Finding the strain along [100] under uniaxial stress that gives Y3Sc4GaN8 (Pmmm) a chosen uniaxial stress

Suppose we want the uniaxial stress of Y3Sc4GaN8 (Pmmm) to be 3.10 GPa, within 0.70 GPa. At which strain along [100] under uniaxial stress does this happen? We find out through calculations with r2SCAN, run in the unnamed code. Only -2, -1, +1 and +2 % are available as settings for the runs, and any answer must be chosen from among them.

We begin with a first run at +2 %, which gives 6.11 GPa. Because the current value is too high, we need to push it the other way. Here a basic physical fact helps: more stretching needs more tensile stress. Following it, we choose -1 % and obtain -3.45 GPa. Using a straight line through the last two points, we estimate that the target lies at about +1.1 %. The run at +1 %, the nearest available setting, yields 3.13 GPa. The result lies within the tolerance, which means the search is finished. Reaching 3.10 GPa took three runs.

All the runs from this walk-through are gathered in the next table, listed from first to last.

| strain (%) | uniaxial stress (GPa) |
|---|---|
| 2 | 6.11 |
| -1 | -3.45 |
| 1 | 3.13 |